We want to find the strain along [001] under uniaxial stress at which Al2NiRu (P4/mmm) has a volume per atom of 12.89 Å³, allowing a tolerance of 0.01 Å³. The calculations use PET-OMat-S in UPET. Only the settings -0.8, 0, +0.8 and +1.6 % were available for the runs.

Starting at 0 %, we obtain 12.86 Å³. With the value too low, the choice of the next setting follows from the fact that stretching a crystal usually gives it more volume. Accordingly, +1.6 % is tried next, and it yields 12.95 Å³.

Based on a linear estimate through the last two runs, the target should lie at about +0.53 %. At +0.8 %, the nearest available setting, the result is 12.91 Å³. No setting among those available is within the tolerance. The results for the neighbouring settings 0 % and +0.8 % enclose the target of 12.89 Å³, and the nearer one is +0.8 % with 12.91 Å³. If the result varies linearly between them, the target corresponds to about +0.48 %.